We look among 12 crystals that contain selenium for one whose Young's modulus is 56.85 GPa, to within 1.00 GPa. Each candidate is calculated separately with Stillinger-Weber in LAMMPS.

Known volumes per atom of the candidates, from earlier calculations:

```
candidate      structure  volume per atom (Å³)
Hg4TeSe3           P-43m                29.476
Zn2Cd2HgSe4S          Cm                25.066
Hg6TeSe2S3            Cm                27.384
ZnCd3SeS3             Cm                24.234
Hg7Se3S4             R3m                26.353
Cd3Hg3TeSe2S3       P31m                27.250
Zn2TeSe               Pm                25.604
Hg4Se3S               Pm                27.345
Hg7Se2S5           I-4m2                25.947
Hg2SeS            P6_3mc                26.575
Zn4CdSe3S2           R3m                22.622
ZnSe            wurtzite                22.773
```

The choice is guided by earlier results for crystals that contain selenium, in which a larger volume per atom mostly meant a lower Young's modulus.

1. The first run, for ZnCd3SeS3, gives 95.62 GPa.
2. Since that is too high, we pick a crystal with a larger volume per atom, namely Hg4TeSe3 at 29.476 Å³. It gives 46.68 GPa.
3. Since that is too low, we pick a crystal with a smaller volume per atom, namely Hg6TeSe2S3 at 27.384 Å³. It gives 53.03 GPa.
4. The last two results, on a straight line, point to a volume per atom of about 26.126 Å³. Hg7Se2S5 is closest with 25.947 Å³ and gives 60.17 GPa.
5. On a straight line through the last two points, the target needs a volume per atom of roughly 26.615 Å³. Nearest among those left: Hg2SeS, at 26.575 Å³. It gives 57.10 GPa.

This crystal meets the condition, and the search ends here.